# Strain along [110] under uniaxial stress needed for a given uniaxial stress of BN (zinc blende)

The question is at which strain along [110] under uniaxial stress the uniaxial stress of BN (zinc blende) reaches 21.916 GPa, within 3.000 GPa. Calculations with GFN1-xTB in tblite 0.8.0 answer it. Runs are available only at -3, -1.5, +1.5 and +3 %.

Starting at -3 %, the calculation gives -27.906 GPa. The last result was too low. The next setting was chosen on the side indicated by a known effect. That effect is that more stretching needs more tensile stress. With -1.5 %, the value is -13.379 GPa. From a straight line through the last two runs, the target lies at about +2.1 %. At +1.5 %, the nearest setting, the result is 12.300 GPa. A linear estimate from the last two runs puts the target near +2.6 %. The closest setting is +3 %, which gives 23.547 GPa. This is within the tolerance of the target, so the search stops.

Each run described above appears in the table below. The order is the order of computation.

| strain (%) | uniaxial stress (GPa) |
|---|---|
| -3 | -27.906 |
| -1.5 | -13.379 |
| 1.5 | 12.300 |
| 3 | 23.547 |